# Matching a target elastic constant C11 within a set of crystals that contain tantalum

In this example we have 12 crystals that contain tantalum and want to find one whose elastic constant C11 is 233 GPa, within 20 GPa. The elastic constant C11 is calculated for one candidate at a time, using PET-OMat-S in UPET.

Earlier calculations have already provided the formation energy for every candidate, as shown in the table below.

| candidate | structure | formation energy (eV/atom) |
|---|---|---|
| Hf3TaC4 | R-3m | −0.9468 |
| HfTaVC2 | R3m | −0.5913 |
| TaCu2Ru | P4/mmm | −0.0325 |
| Ta2Nb2CN2 | I-4m2 | −0.8332 |
| HfTaRu4Si4 | P4/mmm | −0.5285 |
| MgTaHg6 | P-6m2 | 0.2492 |
| Ta2WMo3 | P4/mmm | −0.1495 |
| TaRu3 | Cu3Au type | −0.1755 |
| TaCd3 | Cu3Au type | 0.2954 |
| TaCoSn | half-Heusler | −0.2732 |
| TaMo3N4 | P-3m1 | −0.6010 |
| TaMn6PtN2 | P4/mmm | −0.3114 |

Earlier results for crystals that contain tantalum show that those with a higher formation energy mostly have a lower elastic constant C11, and we can use this to guide our choice. For Ta2WMo3, the first candidate, the result is 397 GPa. The result is too high. Following our rule, we turn to MgTaHg6, which has a higher formation energy of 0.2492 eV/atom, and obtain 81 GPa. From a linear estimate based on the last two results, the target lies at a formation energy of about 0.0574 eV/atom. Among those left, TaCu2Ru is nearest (−0.0325 eV/atom) and gives 287 GPa. At this point the search has come to an end without a match. Judging from the results so far and the rule that guided the search, the crystal we are looking for should have a formation energy between −0.0325 eV/atom and 0.2492 eV/atom. However, none of the candidates we have not yet tried falls in that range, so there is nothing left to test. The closest result we obtained was that of TaCu2Ru, at 287 GPa, after three runs in total.